Finding the strain along [001] under uniaxial stress that gives Ga4SbAs3 (Cm) a chosen volume per atom

For Ga4SbAs3 (Cm), we search for the strain along [001] under uniaxial stress that brings the volume per atom to 24.69 Å³, accepting any result within 0.03 Å³. All runs use r2SCAN in the unnamed code. Runs are available at -1.5, 0, +1.5 and +3 % and at no other settings.

The first run, at 0 %, gives 24.23 Å³. The value obtained so far is too low. Since stretching a crystal usually gives it more volume, the next run uses +1.5 %, which gives 24.44 Å³. A straight line through the last two runs reaches the target at about +3.3 %. The nearest available setting is +3 %, which gives 24.67 Å³. That is within the tolerance, and the search stops here, after three runs in total.